For Ga4P3N (P-4m2), we search for the shear strain between [100] and [001] that gives a band gap of 0.55 eV within 0.01 eV, using revPBE+D3(BJ) in GPAW 26.7.0. Runs exist only at the following settings: 0, +2.25, +4.5 and +6.75 %.

Starting at 0 %, the calculation gives 0.62 eV.

A value that is too high at the outermost setting leaves only one direction open. The search therefore tries +4.5 % next and obtains 0.55 eV. This lies within the tolerance, so the search stops.